### Selecting the pressure for a given lattice parameter a in K3W4O12 (Im-3m)

Calculations with r2SCAN in the unnamed plane-wave code are used to find the pressure at which the lattice parameter a of K3W4O12 (Im-3m) matches 7.7185 Å, with a tolerance of 0.0080 Å. Runs were possible at 0, 4, 8, 12 and 16 GPa only, and the discussion below is confined to these settings.

At 4 GPa, the initial calculation yields a value of 7.7398 Å. At 12 GPa, the calculation gives 7.6630 Å. This setting was selected because the preceding value was too high and because pressure usually shortens the lattice parameters. A straight line through the last two results reaches the target at about 6.2 GPa. The nearest available setting is 8 GPa, which gives 7.7001 Å. A linear interpolation between the results for 4 GPa and 8 GPa suggests that the target of 7.7185 Å would be reached at approximately 6.1 GPa. These two settings are neighbours, however, and neither yields a result within the tolerance, so the search ends without a match. The closer of them is 8 GPa, with 7.7001 Å.